# A screen of crystals of space group Cm for a chosen refractive index

Among 12 crystals of space group Cm, the workflow searches for one with a refractive index of 3.221 within 0.050. The refractive index is obtained from PBEsol calculations in VASP, one candidate at a time. The following table gives the minimum direct gap of the candidates, as obtained in earlier calculations.

```
candidate   minimum direct gap (eV)
Al2GaIn2P5                    1.608
GaAl3As4                      1.316
CsPTeH2O3                     2.671
AlGaInP3                      1.591
YScC3N6                       2.233
NbAl2SbO8                     3.086
NaPTeH2O3                     2.868
RbPTeH2O3                     2.873
MgTaVO6                       2.416
KPTeH2O3                      3.009
KNO2                          2.562
Cs2IBrO6                      3.082
```

For crystals of space group Cm, earlier results indicate that the refractive index is mostly lower where the minimum direct gap is larger. The search uses this to decide which candidate to try.

The first candidate is RbPTeH2O3, with a calculated refractive index of 1.814.

Since the value is too low, a candidate with a smaller minimum direct gap is chosen next. This is GaAl3As4, whose minimum direct gap is 1.316 eV, and its result is 3.237.

That meets the target of 3.221 within the tolerance, and the search stops after two runs.